Matching a wanted band gap within a set of crystals of space group Pmm2 that contain phosphorus

The task is to find a crystal with a band gap of 1.246 eV, within 0.050 eV. There are 11 crystals of space group Pmm2 that contain phosphorus to choose from. We calculate them one by one with LDA in GPAW. The structures used here come from an earlier relaxation with PBE. The table gives the known mean atomic mass of each candidate.

```
candidate,mean atomic mass (u)
AlInAsP,61.92
Al5GaAsP5,36.20
Al3SbAsP3,46.32
VRe3P4,91.68
GaInSbP,84.32
AlGaIn2P4,56.28
AlSb3As2P2,75.51
Al4Sb2AsP,57.17
Al5GaP6,32.54
Al4As3P,45.46
Al3InAs3P,56.44
```

Among crystals of space group Pmm2 that contain phosphorus, a higher mean atomic mass mostly goes with a smaller band gap. Earlier results show this. It guides our choice.

We start with Al4Sb2AsP. The result is 0.564 eV. The result is too low. A crystal with a lower mean atomic mass should help. We choose Al5GaAsP5, at 36.20 u, and get 1.327 eV. The value is above the target. Next comes Al4As3P, whose mean atomic mass is higher at 45.46 u. The result is 1.246 eV. The result is close enough to 1.246 eV, and the search stops here.